At which biaxial strain in the (11-20) plane does the band gap of GaAlN2 (P3m1) reach 2.938 eV, within 0.009 eV? We answer this with LDA calculations in ABINIT. Before these calculations, we relax the crystal structures with r2SCAN. We can run the calculation only at -3, -2, -1 and 0 %.

We begin at -2 % and obtain 3.074 eV.

We are above the target but cannot yet tell which way to move, so we calculate at -3 % as well. This gives 3.117 eV.

The previous step moves away from the target. We therefore run at -1 %, on the opposite side, and obtain 3.016 eV.

A straight line through the last two runs reaches the target at about +0.5 %. The nearest available setting is 0 %, and it gives 2.943 eV.

With this value inside the tolerance, the search stops. It takes four runs in all.